This search seeks the pressure at which the density of Sr2ZrTiO6 (I4/m) equals 5.303 g/cm³ within 0.010 g/cm³, computed with PBE in the unnamed code. Calculations are available only at 0, 2, 4, 6 and 8 GPa.

Starting at 0 GPa gives 5.178 g/cm³.

The result so far is too low. Given that pressure raises the density, 2 GPa is run next and yields 5.244 g/cm³.

The linear estimate is about 3.8 GPa. Its nearest available setting, 4 GPa, returns 5.307 g/cm³.

This meets the target of 5.303 g/cm³ within tolerance, ending the search after three runs.